**Which strain along [1-100] under uniaxial stress gives In4Se3S (P3m1) the wanted uniaxial stress**

The question was at which strain along [1-100] under uniaxial stress the uniaxial stress of In4Se3S (P3m1) reached 0.61 GPa, within 0.06 GPa. We answered it with PBE+D3(BJ) calculations in GPAW. We could run the calculations at -1, -0.5, +0.5 and +1 % and at no other settings.

First we tried -0.5 %. That gave -0.29 GPa. So far the result was too low. It is known that more stretching needs more tensile stress. That pointed to +0.5 % as the next setting. The run gave 0.28 GPa. A linear estimate put the target at about +1.08 %. The next run used +1 %, the nearest setting. Result: 0.57 GPa. With 0.57 GPa at +1 %, the target was met. In total we made three runs.